Selecting among crystals of space group P3m1 by maximum zone-centre phonon frequency without LO shift

Which of 12 crystals of space group P3m1 has a maximum zone-centre phonon frequency without LO shift of 642.43 cm⁻¹, within 30.00 cm⁻¹? To answer this, the candidates are calculated one at a time with PET-OMat-S in UPET. For each candidate, the known mean atomic mass is listed below.

| candidate | mean atomic mass (u) |
|---|---|
| Mg2HgTe2S | 89 |
| TiCoN2 | 34 |
| TiNb2MoN4 | 48 |
| Al3SbP2 | 44 |
| Cu6SeS5 | 52 |
| YAlB2N4 | 24 |
| TiVC | 37 |
| NiCu3Pt | 89 |
| ZrHfCN | 74 |
| Ag2RhIr | 128 |
| Al2B2AsN3 | 24 |
| Mg2CdCo3O6 | 36 |

Earlier results for crystals of space group P3m1 show that those with a higher mean atomic mass mostly have a lower maximum zone-centre phonon frequency without LO shift. This guides the choice.

1. First, Al3SbP2 is calculated. The result is 416.95 cm⁻¹.
2. Since this is too low, YAlB2N4 is chosen next. Its mean atomic mass, 24 u, is lower. It gives 1164.61 cm⁻¹.
3. A straight line through the last two results puts the target at a mean atomic mass of about 38 u. Of the candidates left, TiVC comes nearest, at 37 u. It gives 626.50 cm⁻¹.

This crystal is the one sought. The search took three runs.